Candidates are 11 crystals with the cubic perovskite structure that contain sulfur. Want formation energy at -0.8527 eV/atom, within 0.0400 eV/atom. PBEsol in VASP, one at a time.

Volume per atom of the candidates, from earlier calculations:

```
candidate  volume per atom (Å³)
ScFeS3                     17.2
SrHfS3                     23.7
PrFeS3                     18.0
LaFeS3                     18.3
YMnS3                      18.5
YFeS3                      17.7
YTiS3                      19.6
YCoS3                      17.1
LaAlS3                     19.7
VPbS3                      19.4
PrCrS3                     18.8
```

Among crystals with the cubic perovskite structure that contain sulfur, earlier results link a larger volume per atom to a lower formation energy in most cases. The choice follows this. First calculation, ScFeS3: -0.5039 eV/atom. The value is too high. With a larger volume per atom of 18.8 Å³, PrCrS3 is next and gives -1.1404 eV/atom. Linear estimate for volume per atom: 18.1 Å³. PrFeS3 is closest among those left, with 18.0 Å³. Value -1.0068 eV/atom. Under target, so smaller volume per atom next. Candidate YFeS3, volume per atom 17.7 Å³. Result: -0.8513 eV/atom. So this crystal meets the target of -0.8527 eV/atom. Search finished after four runs.